The biaxial strain in the (010) plane is sought at which Ba2TaBiO6 (C2/m) has an in-plane stress of 4.93 GPa, to within 0.60 GPa. The in-plane stress is calculated with HSE06 using VASP 6.6.1. Calculations are available only at the following settings: -3, -1.5, +1.5 and +3 %.

The search starts at -3 %, with a result of -8.59 GPa. It is known that more stretching needs more tensile stress. As the value was too low, the search moved to -1.5 %, and the result was -4.01 GPa. From a straight line through the two latest runs, the target lies at about +1.4 %. The nearest setting available is +1.5 %. It gives 3.48 GPa. The direction was correct but the step too small. Continuing to +3 % gives 6.45 GPa. Neither +1.5 % nor +3 % gives a result within the tolerance of the target value, although the target of 4.93 GPa lies between their results and no setting lies between them. The best available result is 3.48 GPa, at +1.5 %. By linear interpolation, the target would be reached near +2.2 %.